Using PBEsol in VASP 6.6.1, I search for the pressure that gives SiGe (Pmma) a lattice parameter b of 3.847 Å, with a tolerance of 0.004 Å. The workflow only runs at a fixed set of settings, so I can choose among 0, 1.5, 3 and 6 GPa and no other values.

The run at 0 GPa comes first and gives 3.925 Å. So far the result has been too high. Pressure usually shortens the lattice parameters, which is why I chose 3 GPa for the next run. The result was 3.881 Å. The straight line through the last two results crosses the target at about 5.3 GPa. At the nearest setting, 6 GPa, I get 3.844 Å. With that, the target is met and no further runs are needed.